This section follows a search for the biaxial strain in the (100) plane that brings the strain normal to the plane of YSc2N3 (P4/mmm) to 0.3 %, with a tolerance of 0.1 %, based on PET-MAD-S 1.6 runs in UPET 0.3.1. Runs are available at -1.5, -0.75, +0.75 and +1.5 % and at no other settings, which means the setting in question can only be one of these.

A first calculation at -1.5 % yields 0.7 %. It is known that a crystal that is stretched in a plane usually gets thinner across it. With the current value too high, this pointed the search toward -0.75 %, and the run there gave 0.3 %. This satisfies the tolerance, and the search is complete.